Crystals of space group C2/m that contain nitrogen screened for a target band gap

The question addressed here is which of 10 crystals of space group C2/m that contain nitrogen reaches a band gap of 4.3 eV, with a tolerance of 0.2 eV. It is answered by calculating the band gap with r2SCAN+rVV10 in VASP, candidate by candidate. The calculations start from structures that had already been relaxed at the PBEsol level.

The following table lists the candidates together with their mean atomic mass, which is already known.

| candidate | mean atomic mass (u) |
|---|---|
| YSc2N3 | 36.81 |
| ZrHfCN | 73.93 |
| Y6ScGaN8 | 47.51 |
| NaN3 | 16.25 |
| ZrHfN2 | 74.43 |
| YSc2In2N5 | 47.85 |
| ScInN2 | 46.95 |
| K2NaN9 | 18.94 |
| WN | 98.92 |
| Zr5TiN6 | 49.00 |

For crystals of space group C2/m that contain nitrogen, previous results show a tendency for the band gap to be smaller where the mean atomic mass is higher. This is used to guide the search. YSc2N3 is taken as the starting candidate, and its band gap is found to be 0.3 eV. This lies below the target. With its lower mean atomic mass of 16.25 u, NaN3 is calculated next and gives 4.3 eV. With this result inside the tolerance, the crystal sought has been found after two runs.